This entry follows a search through 11 crystals that contain bismuth for a minimum direct gap of 1.643 eV, within 0.100 eV. Each candidate is calculated in turn with WC, using GPAW 26.7.0. The candidates and their known values of mean atomic mass are listed below.

| candidate | mean atomic mass (u) |
|---|---|
| Rb2KBiF6 (Fm-3m) | 53 |
| Bi2SeO2 (I4/mmm) | 106 |
| KCaBi (P4/nmm) | 96 |
| RbBiS2 (R-3m) | 90 |
| ScNiBi (half-Heusler) | 104 |
| LaAl2BiO6 (P4/mmm) | 50 |
| KMgBi (P4/nmm) | 91 |
| YNiBi (half-Heusler) | 119 |
| ZrCoBi (half-Heusler) | 120 |
| Li2NbBiO6 (R3) | 41 |
| RbBiTe2 (R-3m) | 137 |

The choice is guided by earlier results for crystals that contain bismuth, where the minimum direct gap is mostly smaller when the mean atomic mass is higher.

We start with Li2NbBiO6, which gives 1.792 eV.

Since that is too high, we pick LaAl2BiO6, whose mean atomic mass is higher at 50 u. Its result is 3.214 eV.

That went the wrong way: LaAl2BiO6 is further from the target, which shows that the mean atomic mass doesn't decide everything. We carry on. Since that is too high, we pick RbBiS2, whose mean atomic mass is higher at 90 u. Its result is 1.643 eV.

That matches the target of 1.643 eV, so the search ends here.